## Screening vanadium-doped crystals by gap between filled and empty levels

This entry searches 10 vanadium-doped crystals for one with a gap between filled and empty levels of 0.93 eV, allowing 0.10 eV. I calculate candidates in turn with r2SCAN+D3(BJ), using the unnamed plane-wave code. The following table shows the distance to the site's neighbours of the candidates, as obtained in earlier calculations.

```json
[
  {"candidate": "CaTa4O11", "crystal structure": "P6_322", "defect": "V-doped, cell of 32 atoms", "mean distance to neighbours (Å)": 1.914},
  {"candidate": "W4Te3S5", "crystal structure": "Cm", "defect": "V-doped, cell of 24 atoms", "mean distance to neighbours (Å)": 2.425},
  {"candidate": "Ge3N4", "crystal structure": "P31c", "defect": "V-doped, cell of 28 atoms", "mean distance to neighbours (Å)": 1.854},
  {"candidate": "HfSnS4", "crystal structure": "P-3m1", "defect": "V-doped, cell of 24 atoms", "mean distance to neighbours (Å)": 2.426},
  {"candidate": "Ba2ZrO4", "crystal structure": "I4/mmm", "defect": "V-doped, cell of 35 atoms", "mean distance to neighbours (Å)": 1.969},
  {"candidate": "ZrSiO4", "crystal structure": "I4_1/amd", "defect": "V-doped, cell of 48 atoms", "mean distance to neighbours (Å)": 2.110},
  {"candidate": "LiTaO3", "crystal structure": "R3c", "defect": "V-doped, cell of 70 atoms", "mean distance to neighbours (Å)": 1.915},
  {"candidate": "W3MoS8", "crystal structure": "P-6m2", "defect": "V-doped, cell of 48 atoms", "mean distance to neighbours (Å)": 2.344},
  {"candidate": "InSe", "crystal structure": "R3m", "defect": "V-doped, cell of 28 atoms", "mean distance to neighbours (Å)": 2.831},
  {"candidate": "GaN", "crystal structure": "zinc blende", "defect": "V-doped, cell of 32 atoms", "mean distance to neighbours (Å)": 1.969}
]
```

The choice is guided by earlier results for vanadium-doped crystals. In these, crystals with a larger distance to the site's neighbours mostly have a smaller gap between filled and empty levels.

The first candidate is V-doped HfSnS4, and its gap between filled and empty levels comes out as 0.00 eV.

Too low, so I pick V-doped ZrSiO4, whose distance to the site's neighbours is smaller at 2.110 Å. Its result is 1.41 eV.

Since the value is too high, a larger distance to the site's neighbours is needed. V-doped W3MoS8 has 2.344 Å and gives 0.00 eV.

Summary after three runs: the search found no crystal. With 0.93 eV as the target, the search rule and the results in hand place the wanted distance to the site's neighbours between 2.110 Å and 2.344 Å, and no remaining candidate has a value there. The closest result was 1.41 eV, for V-doped ZrSiO4.